**Pressure required for a given mean nearest-neighbour distance of AlBP2 (P-4m2)**

Question: at which pressure does the mean nearest-neighbour distance of AlBP2 (P-4m2) reach 2.0439 Å, within 0.0040 Å? Calculations with PBEsol in VASP 6.6.1 are used to answer it. For this search, runs are limited to 0, 5, 10, 15 and 20 GPa.

Run 1 is made at 0 GPa. Result: 2.1105 Å.

5 GPa is chosen next because the value so far is too high and pressure usually brings the atoms closer together. It gives 2.0813 Å.

A straight line through the two latest results gives about 11.4 GPa. The nearest setting that can be used is 10 GPa. It gives 2.0562 Å.

The value approached the target but did not reach it. The next setting, 15 GPa, lies further on and gives 2.0343 Å.

No available setting meets the target. The neighbouring settings 10 GPa and 15 GPa give results on either side of 2.0439 Å, both outside the tolerance. Closest is 15 GPa, with 2.0343 Å. Linear interpolation between the two places the target at about 12.8 GPa.